**Choice of strain along [001] under uniaxial stress for a target band gap of InBN2 (P-4m2)**

Runs with mBEEF in VASP 6.6.1 determine at which strain along [001] under uniaxial stress the band gap of InBN2 (P-4m2) comes to 0.87 eV, within 0.02 eV. Runs can be made at -1.5, 0, +1.5 and +3 % and at no other settings.

The run at 0 % comes first and gives 1.14 eV. Too high, and the direction is not yet known. A probe at +3 % gives 0.88 eV. The result is within tolerance, which ends the search after two runs.